## Search among crystals that contain tungsten for a target volume per atom

The aim is to find, among 13 crystals that contain tungsten, one with a volume per atom of 8.91 Å³, within 0.30 Å³. Candidates are calculated one at a time with WC in GPAW 26.7.0. Below, the known mean atomic mass is given for each candidate.

\begin{tabular}{lrr}
\hline
candidate & structure & mean atomic mass (u) \\
\hline
HfWB & P3m1 & 124.4 \\
HfWSi & P3m1 & 130.1 \\
HfNbW4C6 & P3m1 & 89.9 \\
WB2 & P6/mmm & 68.5 \\
WSi2 & I4/mmm & 80.0 \\
Al5W & P6\_322 & 53.1 \\
RuW & P4/mmm & 142.5 \\
Nb4W5 & P-3m1 & 143.4 \\
WC & WC type & 97.9 \\
Ta2WB6 & R-3m & 67.8 \\
TaW2Mo & Pmmm & 161.1 \\
WMoSi3Ge & Amm2 & 72.8 \\
TaVW2 & Pmmm & 149.9 \\
\hline
\end{tabular}

Guiding the choice here is a trend from earlier results for crystals that contain tungsten, in which a higher mean atomic mass mostly comes with a larger volume per atom.

Starting with RuW, the volume per atom comes out as 14.63 Å³.

WB2 follows, as its mean atomic mass of 68.5 u is lower and the last result was too high. The result is 8.72 Å³.

The search is complete, since this crystal's result is within the tolerance.